Calculations with rev-vdW-DF2 in VASP 6.6.1 are used to identify which of 11 crystals of space group R3 reaches a formation energy of -1.056 eV/atom, within 0.090 eV/atom. The candidates are treated one at a time. The following table gives the volume per atom for every candidate, taken from earlier calculations.

```
candidate    volume per atom (Å³)
ZrPtSnSe6                  24.810
Ni2Bi2Se3S3                22.108
Hf3Se5S                    24.404
NiSnBr6                    28.266
VP2S6                      20.704
TiAl3O6                     9.179
VFeBr6                     26.382
MgGeSn2O6                  12.431
CrFeBr3F3                  20.215
MnPbCl6                    25.541
MgTi2GeO6                  11.059
```

In crystals of space group R3, as earlier calculations show, a larger volume per atom mostly coincides with a higher formation energy. The search takes this tendency as its guide. Calculated first, CrFeBr3F3 has a formation energy of -1.547 eV/atom. The last result lies below the target, which points to a crystal with a larger volume per atom. Hf3Se5S, at 24.404 Å³, produces -1.411 eV/atom. Since the value is too low, the next candidate should have a larger volume per atom. VFeBr6, with 26.382 Å³, gives -0.902 eV/atom. Linear estimation gives a volume per atom of about 25.784 Å³ for the target. Among the candidates left, MnPbCl6 lies nearest at 25.541 Å³, and its result is -1.113 eV/atom. The result identifies this crystal as the one sought, which concludes the search.